The task is to find the pressure that gives ZrMoN2 (P-6m2) a lattice parameter c of 5.555 Å. The result may differ from the target by 0.003 Å. Each run uses PBEsol in Quantum ESPRESSO. The only settings that can be computed are 0, 2.5, 5, 7.5 and 10 GPa.

The search starts at 0 GPa. The result is 5.571 Å. The last value was too high. It is known that pressure usually shortens the lattice parameters. We therefore try 5 GPa. With this setting the result is 5.537 Å.

A linear estimate from the last two runs puts the target near 2.4 GPa. The closest setting that can be used is 2.5 GPa. The run there gives 5.553 Å. The result lies within the tolerance. The search took three runs in total.